At which strain along [001] under uniaxial stress does the band gap of ZnGeN2 (Pna2_1) reach 3.022 eV, to within 0.010 eV? Calculations with mBJ in VASP are used to find out. Before these calculations, the structures were relaxed with r2SCAN. A run may be requested at -1, 0, +1 and +2 %, but not at any other setting.

The search starts at 0 %. The result there is 2.959 eV. This is below the target. With only one result, the direction is not yet known, so a second run at −1 % is needed. It yields 3.026 eV. This meets the target. The setting sought is −1 %, where the value is 3.026 eV, and two runs were needed to find it.